Goal: find one of 12 crystals that contain tantalum with a density of states at the Fermi level of 0.36 states/eV per atom, within 0.05 states/eV per atom. Candidates are calculated one by one with PBEsol in FLEUR MaX-R8.1. The crystal structures were relaxed with PBE before these calculations.

The mean atomic mass is already known for each candidate:

```
candidate           mean atomic mass (u)
TaNb (Cmmm)                        136.9
TaN (WC type)                       97.5
TaAs2 (P6_222)                     110.3
ZrTaCu2 (Pmma)                      99.8
TaV2MoCN3 (P3m1)                    54.1
TaV2RuCN3 (P3m1)                    54.7
TaV2 (cubic Laves)                  94.3
TaV2WCN3 (P3m1)                     65.1
TaMo (Cmmm)                        138.4
TaW (Cmmm)                         182.4
Ta3NbC4 (Pm-3m)                     85.5
TaSiGe (I4mm)                       93.9
```

Among crystals that contain tantalum, a higher mean atomic mass mostly goes with a higher density of states at the Fermi level. Earlier results show this, and the search uses it. First candidate: TaNb. Result: 1.42 states/eV per atom. The result is above the target. Next is TaV2WCN3, whose mean atomic mass is lower, at 65.1 u. It gives 0.22 states/eV per atom. A linear estimate from the last two results gives a mean atomic mass of about 73.5 u. The closest remaining candidate is Ta3NbC4, at 85.5 u. The result is 0.35 states/eV per atom. The search is complete. This is the crystal it was looking for.